Finding the share of K replaced by Li that gives K (bcc) a chosen mean nearest-neighbour distance

For K (bcc), we want the share of K replaced by Li that gives a mean nearest-neighbour distance of 4.1470 Å within 0.0600 Å. Calculations with PBEsol in VASP settle this. Runs are possible only at the following settings: 25, 50, 75 and 100 %.

Starting at 50 %, we get 3.8678 Å. The result lies too low. A single run shows no direction, so we add one at 75 %, giving 3.4610 Å. A linear estimate from the last two runs puts the target near 33 %. We run at 25 %, the closest setting available, and get 4.1731 Å. That is close enough to the target of 4.1470 Å, and the search stops.